**Searching over the biaxial strain in the (001) plane for a wanted minimum direct gap of CsCdF3 (cubic perovskite)**

For CsCdF3 (cubic perovskite), we want to find the biaxial strain in the (001) plane at which the minimum direct gap comes to 3.93 eV, within 0.02 eV. We answer this with calculations using LDA in CP2K 2026.2. These calculations did not relax the structures themselves. The structures had already been relaxed with r2SCAN. We cannot choose any setting we like here. The only ones we can run are -2, -1, 0, +1 and +2 %.

The search starts at 0 %, where the result is 4.05 eV. The result is higher than we want, but one run cannot tell us the direction to take. We therefore make a second run at -2 %, which gives 4.16 eV. A straight line through the last two runs reaches the target at about +2.2 %. The nearest setting available is +2 %, and it gives 3.83 eV. The last two runs define a straight line, and that line reaches the target near +0.8 %. The closest setting on offer is +1 %. It gives 3.94 eV. Because this is within the tolerance, the search is finished after four runs.